The lattice parameter c of ZnAlGaS4 (I-4) as a function of pressure

The goal is a lattice parameter c of 10.23 Å for ZnAlGaS4 (I-4), within 0.01 Å. We vary the pressure and calculate with PBEsol in VASP 6.6.1. Calculations are available only at 0, 0.5, 1 and 2 GPa.

The search begins at 0.5 GPa, with a result of 10.31 Å. Because pressure usually shortens the lattice parameters, a result that is too high points to 1 GPa. That setting gives 10.28 Å. A linear estimate from the last two runs gives about 1.83 GPa. We run at 2 GPa, the closest setting, and obtain 10.23 Å. The target is reached within the tolerance. In total, three runs were made.